Among 13 crystals that contain aluminium, one is sought whose effective hole mass equals 0.519 mₑ within 0.040 mₑ. Each candidate is calculated in turn with revTPSS in VASP. All structures had first been relaxed using PBE, and these calculations start from the relaxed geometries. The following table summarizes the band gap of the candidates, as obtained in earlier calculations.

| candidate | structure | band gap (eV) |
|---|---|---|
| YAlO3 | cubic perovskite | 2.864 |
| AlGa2In3P6 | Pm | 1.095 |
| Al7Sb3As4 | R3m | 0.745 |
| Al2AsP | R3m | 1.351 |
| Ga3AlN4 | Pm | 2.092 |
| Sc2AlInN4 | Cm | 1.331 |
| Al3As2P | P3m1 | 1.399 |
| AlGa3P4 | R3m | 1.472 |
| Al2GaInSb4 | P1 | 0.407 |
| YScAl2O6 | P-3m1 | 3.784 |
| AlGaSbAs | R3m | 0.456 |
| ScAl2BN4 | P3m1 | 2.337 |
| LuYAl2O6 | P-3m1 | 3.551 |

In earlier results for crystals that contain aluminium, those with a larger band gap mostly had a larger effective hole mass. The search relies on this trend when choosing candidates.

The first candidate is ScAl2BN4, whose effective hole mass comes out as 1.015 mₑ. The value exceeds the target. The next choice is Al7Sb3As4, which has a smaller band gap of 0.745 eV, and the calculation gives 0.279 mₑ. From the last two results, a linear estimate puts the target at a band gap of about 1.264 eV. The best match among the remaining candidates is Sc2AlInN4, with 1.331 eV. It gives 0.492 mₑ. This crystal meets the target of 0.519 mₑ within the tolerance, and the search ends after three runs.